**Selecting among crystals that contain niobium by density**

Among 12 crystals that contain niobium, we want the one whose density lies within 0.200 g/cm³ of 5.692 g/cm³. We calculate the density for one candidate at a time with TPSS, using VASP.

The candidates and their known mean atomic mass are listed below.

```json
[
  {"candidate": "Ti2NbVN4", "structure": "R3m", "mean atomic mass (u)": 37},
  {"candidate": "CaNbO3", "structure": "R-3c", "mean atomic mass (u)": 36},
  {"candidate": "NbC", "structure": "NiAs type", "mean atomic mass (u)": 52},
  {"candidate": "NbSi", "structure": "Cmmm", "mean atomic mass (u)": 60},
  {"candidate": "NbPbO3", "structure": "cubic perovskite", "mean atomic mass (u)": 70},
  {"candidate": "TaNb3", "structure": "Pm-3n", "mean atomic mass (u)": 115},
  {"candidate": "NbSi2BiO8", "structure": "I-4m2", "mean atomic mass (u)": 41},
  {"candidate": "NbSiC2", "structure": "P6_3mc", "mean atomic mass (u)": 36},
  {"candidate": "Ti2NbGe6", "structure": "C222", "mean atomic mass (u)": 69},
  {"candidate": "TiNbCrN3", "structure": "Imm2", "mean atomic mass (u)": 39},
  {"candidate": "TaNbVN3", "structure": "P3", "mean atomic mass (u)": 61},
  {"candidate": "NbWCN", "structure": "Pmma", "mean atomic mass (u)": 76}
]
```

We rely on a trend seen earlier for crystals that contain niobium: where the mean atomic mass is higher, the density is mostly higher as well. This helps decide which candidate comes next.

1. The calculation for NbSiC2, our first candidate, returns 4.844 g/cm³.
2. To bring the value up toward the target, we try a higher mean atomic mass. NbSi2BiO8, at 41 u, gives 5.684 g/cm³.

That meets the requirement, and this crystal is the one the search was after. The search took two runs.